Finding the strain along [110] under uniaxial stress at which SnO (P4/nmm) reaches a target transverse strain

The task is to bring the transverse strain of SnO (P4/nmm) to 0.17 %, within 0.04 %, by changing the strain along [110] under uniaxial stress. Each run is an HSE06+D3(BJ) calculation in the unnamed plane-wave code. We can only run the calculation at -2.4, -1.2, +1.2 and +2.4 %. No other settings are available.

We begin with +2.4 % and obtain −0.42 %.

So far the result is too low. Because a crystal that is stretched in one direction usually shrinks across it, the next setting is −1.2 %. It gives 0.18 %.

The result lies within the tolerance of the target value. We stop.